To see where the volume per atom of HgSe (zinc blende) comes to 31.8 Å³ within 0.5 Å³, I varied the share of Hg replaced by Pb and calculated each case with HSE06 in VASP. Any run I do has to be at one of 0, 25, 50, 75 and 100 %, as no other settings are possible.

I started at 50 % and got 34.6 Å³. That is too high, and from one run I couldn't tell which way to go, so I tried 100 % next. It gave 40.2 Å³.

The last two runs, joined by a straight line, point to about 25 %. I went with 25 %, the closest I could do, which gave 32.1 Å³. This is close enough to 31.8 Å³, and the search ended with that run.

Below are all the runs I just described, in the order I made them.

| share replaced (%) | volume per atom (Å³) |
|---|---|
| 50 | 34.6 |
| 100 | 40.2 |
| 25 | 32.1 |